Setting the pressure for a given volume per atom of MgZn4O5 (R3m)

The volume per atom of MgZn4O5 (R3m) is to be brought to 10.62 Å³, within 0.06 Å³, by choice of the pressure. Runs at several settings are calculated with rigid-ion Morse in LAMMPS 22 Jul 2025. Runs can be performed at the following settings only: 0, 5, 10 and 20 GPa.

A starting run at 10 GPa yields 11.07 Å³.

Because pressure lowers the volume per atom, a value that is too high indicates on which side the next setting should lie. The setting 20 GPa was taken and yielded 10.59 Å³.

This result is accepted, as it falls within the tolerance of the target. The search required two runs.